Search for the biaxial strain in the plane normal to [001] that gives TiB2 (P6/mmm) the wanted volume per atom

At which biaxial strain in the plane normal to [001] does the volume per atom of TiB2 (P6/mmm) reach 8.35 Å³, within 0.02 Å³? This was determined with LDA calculations in the unnamed plane-wave code. Only the settings -3, -2, -1.5, 0, +0.5, +1.5 and +2 % were accessible in the calculations.

The search begins at 0 %, where the result is 8.18 Å³. It is known that stretching a crystal usually gives it more volume. With the current value too low, +2 % is chosen next and yields 8.42 Å³.

The linear estimate based on the last two runs is about +1.42 %. Running at the nearest available setting, +1.5 %, yields 8.36 Å³. Since this is within the tolerance, no further runs are needed, and the search is complete after three runs.